Which of 11 crystals of two elements has a minimum direct gap of 2.052 eV, within 0.100 eV? Candidates are calculated one after another with r2SCAN+D3(BJ) in GPAW. Known values of the formation energy from earlier calculations are collected for all candidates here.

```
candidate	structure	formation energy (eV/atom)
GaSe	R-3m	-0.6849
As2Se3	P2_1/c	-0.1321
WSe3	P4/ncc	-0.1447
BaO	rock salt	-2.7686
SbI3	R-3	-0.6582
BiBr	C2/m	-0.6730
ZnSe	wurtzite	-0.8307
InS	C2/m	-0.7647
MgSe	zinc blende	-1.4632
MnS2	P-1	-0.5936
BeCl2	Ibam	-1.6506
```

Earlier results for crystals of two elements show that those with a higher formation energy mostly have a smaller minimum direct gap. This guides the choice among the candidates. The first candidate is GaSe, with a minimum direct gap of 1.308 eV. The value is below the target. A candidate with a lower formation energy, ZnSe at -0.8307 eV/atom, gives 2.034 eV. This crystal matches the target of 2.052 eV and is the one that was looked for. The search ends after two runs.